## Finding the biaxial strain in the (0001) plane that gives CsRe2BiO8 (P-3m1) a chosen density

We look for the biaxial strain in the (0001) plane at which CsRe2BiO8 (P-3m1) has a density of 5.37 g/cm³, within 0.01 g/cm³, using r2SCAN in VASP. Keep in mind that runs can be done only at -3, -1.5, 0, +1.5 and +3 %.

We start at 0 % and obtain 5.32 g/cm³. The current result is too low. We know that stretching a crystal usually lowers its density, so we move to -1.5 %, and the value there is 5.37 g/cm³. The result lies within the tolerance, and the search is done after two runs.